We look for the pressure that brings the minimum direct gap of WMoTe3Se (P3m1) to 0.815 eV, with a tolerance of 0.007 eV, using LDA calculations in Quantum ESPRESSO 7.5. Calculations can only be run at the following settings: 0, 1, 2 and 3 GPa.

The first run, at 0 GPa, gives 0.767 eV. At the extreme setting the value is too low. With no setting further out to try, the search has to continue on the opposite side, and 2 GPa is the next candidate. Its result is 0.837 eV. A straight line through the last two runs reaches the target at about 1.4 GPa. The nearest available setting is 1 GPa, which gives 0.803 eV. Between 1 GPa and 2 GPa the result passes through 0.815 eV, but neither setting gives a value within the tolerance. The nearer one is 1 GPa, with 0.803 eV. On a straight line between the two results, the target would sit at approximately 1.4 GPa.